Question: at which biaxial strain in the (001) plane does the density of states near the Fermi level of ZrTiGe2 (Amm2) reach 0.405 states/eV per atom, within 0.005 states/eV per atom? Answered by calculations with LDA in GPAW. Restriction: the setting is limited to -2, -1, 0, +1 and +2 %.

Run 1 (+2 %): 0.484 states/eV per atom. Since the first run already sat at an end of the range and came out too high, every remaining candidate lies on one side of it. Next: 0 %. Result: 0.421 states/eV per atom. Not yet at the target, though moving toward it. Run at -2 %: 0.386 states/eV per atom. The last two runs, joined by a straight line, put the target near -0.9 %. Run at -1 %, the closest available: 0.403 states/eV per atom. This is close enough to the target, and the search ends here after four runs.

The runs, in order of execution:

| strain (%) | DOS within 0.2 eV of the Fermi level (states/eV per atom) |
|---|---|
| 2 | 0.484 |
| 0 | 0.421 |
| -2 | 0.386 |
| -1 | 0.403 |